# Finding the pressure at which ScGaIn2N4 (Cm) has the desired volume per atom

At what pressure does the volume per atom of ScGaIn2N4 (Cm) reach 13.98 Å³, within 0.03 Å³? This is determined by calculations with revTPSS in VASP. Runs can be carried out at the following settings only: 0, 2.5, 5 and 7.5 GPa.

Starting at 7.5 GPa, the result is 13.76 Å³. The value obtained is too low. Physically, pressure lowers the volume per atom. The search accordingly proceeds to 2.5 GPa, with a result of 14.18 Å³. Drawing a straight line through the last two results places the target at about 4.9 GPa. The run is made at 5 GPa, the nearest setting, and gives 13.96 Å³. The result lies within the tolerance of the target value, so the search is complete after three runs.